Target band gap for Ca2PI (R-3m): search over the biaxial strain in the (11-20) plane

For Ca2PI (R-3m), the biaxial strain in the (11-20) plane is to be found at which the band gap comes to 1.422 eV, with a tolerance of 0.009 eV. The runs are done with PBEsol in VASP. Only the settings -2.4, -1.6, -0.8 and 0 % can be used for the runs.

At 0 %, a value of 1.478 eV is found in the first run.
Too high a value was returned by the first run, made at an extreme setting. This left settings on a single side, of which −0.8 % was taken next. It gave 1.419 eV.
Since the tolerance is satisfied, the search stops at this point, after two runs.